For Ga2FeTe4 (P-42m), we seek the pressure that brings the density to 5.612 g/cm³, allowing a deviation of 0.040 g/cm³. The values come from VASP calculations with PBE. Calculations are available at 0, 1.5, 3 and 6 GPa and at no other settings.

At 0 GPa, the starting point, the result is 5.386 g/cm³.

With the current result too low, the next step follows from the fact that pressure raises the density. That step is 1.5 GPa, and its value is 5.630 g/cm³.

That is close enough to the target of 5.612 g/cm³, so no further run is needed.